At which biaxial strain in the (0001) plane does the density of AlGa2In3P6 (P3m1) reach 4.190 g/cm³, within 0.020 g/cm³? Calculations with PET-MAD-S 1.6+D3(BJ) in UPET answer this. Calculations are available only at the following settings: -2.4, -1.2, 0, +1.2 and +2.4 %.

Starting at 0 %, the run gives 4.253 g/cm³. The value so far is too high. Since stretching a crystal usually lowers its density, the next run moves to +2.4 %, which gives 4.106 g/cm³. A straight line through the last two runs reaches the target at about +1.0 %. The nearest available setting is +1.2 %, which gives 4.179 g/cm³. Here the result meets the tolerance, and the search ends.

Each run mentioned so far appears in the table below, listed in the order of calculation.

| strain (%) | density (g/cm³) |
|---|---|
| 0 | 4.253 |
| 2.4 | 4.106 |
| 1.2 | 4.179 |